### Finding the pressure that gives WMoO6 (P4mm) a chosen density

For WMoO6 (P4mm), the goal is a density of 5.92 g/cm³, with a tolerance of 0.01 g/cm³. The setting to vary is the pressure, and each run is a PBEsol calculation in GPAW. The available runs cover 0, 3, 6 and 9 GPa and nothing in between.

At 0 GPa, the first calculation yields 5.61 g/cm³. It is known that pressure raises the density. With the current value too low, the search moves to 6 GPa and obtains 5.82 g/cm³. A linear estimate from the last two results points to about 8.9 GPa. We run the nearest available setting, 9 GPa, and get 5.91 g/cm³. With the target reached within the tolerance, no further runs are needed. In total the search took three runs.